**The biaxial strain in the (10-10) plane required for a prescribed mean nearest-neighbour distance in Zn4CdS5 (R3m)**

At which biaxial strain in the (10-10) plane does Zn4CdS5 (R3m) attain a mean nearest-neighbour distance of 2.369 Å within 0.003 Å? I address this question with Stillinger-Weber in LAMMPS. Only the settings -2.4, -1.2, 0, +1.2 and +2.4 % could be computed, so the answer has to be chosen from among them.

My first run, at 0 %, gives 2.350 Å.
At this point my result was too low. It is known that stretching a crystal usually moves its atoms apart, so the next setting I chose was +1.2 %, and it yielded 2.362 Å.
A straight line through the last two runs reaches the target at about +1.9 %. The nearest available setting is +2.4 %, which gives 2.375 Å.
No setting met the target. The target of 2.369 Å lies between the results for +1.2 % and +2.4 %, which are neighbouring settings, but neither result is within the tolerance. The closest is +2.4 %, with 2.375 Å. A linear interpolation between the two suggests the target would be reached at about +1.8 %.

The table below lists all runs described above, in the order in which I performed them.

```
strain (%)	mean nearest-neighbour distance (Å)
0	2.350
1.2	2.362
2.4	2.375
```